Screening crystals that contain magnesium for a specified formation energy

Among 9 crystals that contain magnesium, a formation energy of -1.625 eV/atom, within 0.060 eV/atom, is sought. Each candidate is calculated in turn with PBE in GPAW. For all candidates the mean atomic mass is known and listed below.

```
candidate  structure  mean atomic mass (u)
Mg2Zn3O5        C2/m                  32.5
MgCdAg2       P4/mmm                  88.1
Mg2TiSnO6     P4/mmm                  31.1
MgCu2S2        P-4m2                  43.1
MgZn4O5           Cm                  36.6
MgCd5O6           Cm                  56.9
MgTiO3           R-3                  24.0
MgSiN2         I-42d                  20.1
MgZnTe2         Cmmm                  86.2
```

Within crystals that contain magnesium, earlier results show mean atomic mass and formation energy mostly rising together, a higher mean atomic mass with a higher formation energy. This guides the search.

The search starts with MgCdAg2, which gives -0.170 eV/atom. This is too high, so the next candidate has a lower mean atomic mass: MgZn4O5, with 36.6 u. It gives -1.653 eV/atom. MgZn4O5 meets the target with -1.653 eV/atom, after two runs.